# Selecting from phosphorus-doped crystals that contain nitrogen by maximum gap near the Fermi level

Among 10 phosphorus-doped crystals that contain nitrogen, we look for a maximum gap near the Fermi level of 2.224 eV, to within 0.100 eV, running PBE in VASP 6.6.1 for one candidate after another. From earlier calculations, each candidate has a known change in volume per atom:

```
candidate   crystal structure                     defect  change in volume (%)
InAlN2                     Cm  P-doped, cell of 36 atoms                  3.31
Ga5InN6                    R3  P-doped, cell of 24 atoms                  5.07
BN                   wurtzite  P-doped, cell of 36 atoms                  5.08
AlN                  wurtzite  P-doped, cell of 36 atoms                  4.14
Al2GaN3                    Cm  P-doped, cell of 36 atoms                  4.13
Al2Ga3InN6                 Cm  P-doped, cell of 24 atoms                  5.30
AlGa4InN6                P3m1  P-doped, cell of 48 atoms                  2.76
GaN               zinc blende  P-doped, cell of 32 atoms                  4.00
Ta3Al3N8                 R-3m  P-doped, cell of 28 atoms                  4.02
GaInN2                   P3m1  P-doped, cell of 36 atoms                  3.36
```

Earlier results for phosphorus-doped crystals that contain nitrogen show that those with a larger change in volume per atom mostly have a larger maximum gap near the Fermi level. This guides the choice.

First up: P-doped AlN, with a maximum gap near the Fermi level of 3.049 eV. Too high. Turning to a smaller change in volume per atom, the next candidate is P-doped GaInN2 (3.36 %), which gives 0.422 eV. Linear estimate: a change in volume per atom near 3.90 %. The closest remaining candidate is P-doped GaN at 4.00 %, which yields 1.145 eV. With the value too low, P-doped Al2GaN3 is tried next for its larger change in volume per atom of 4.13 %. Result: 2.265 eV. This is the crystal that was looked for. It meets 2.224 eV, and the search needed four runs.